Which of the crystals that contain sulfur has the wanted degree of spin polarisation near the Fermi level

This search covers 11 crystals that contain sulfur. The target degree of spin polarisation near the Fermi level is 17.2 %, with a tolerance of 3.0 %. One candidate at a time is calculated with rVV10, using VASP. The following table lists the volume per atom of the candidates. Each value is taken from earlier calculations.

| candidate | structure | volume per atom (Å³) |
|---|---|---|
| ReMoSe3S | P3m1 | 20.396 |
| Ti2VSe2S4 | P3m1 | 20.012 |
| Re2TeS3 | P3m1 | 20.276 |
| ReSnSe2S2 | P-3m1 | 22.544 |
| VSnS4 | P-3m1 | 20.862 |
| CoSBr | Pmmn | 20.080 |
| ZrVS4 | P-3m1 | 20.504 |
| TiGaS2Br2 | Pmm2 | 23.874 |
| VS2 | P6_3mc | 17.807 |
| CrGa2S4 | P-3m1 | 20.814 |
| CoPS3 | C2 | 17.978 |

Among crystals that contain sulfur, a larger volume per atom mostly goes with a higher degree of spin polarisation near the Fermi level. Earlier results show this. We use it to choose the next candidate.

1. First, VS2 is calculated. Its degree of spin polarisation near the Fermi level is 3.5 %.
2. This result is too low. A crystal with a larger volume per atom is tried next. That is CoPS3, with a volume per atom of 17.978 Å³. It gives 4.4 %.
3. The value is too low. We therefore choose a crystal with a larger volume per atom. That crystal is CoSBr, with 20.080 Å³. It gives 17.5 %.

This is within the tolerance of the target. This crystal is the one we were looking for.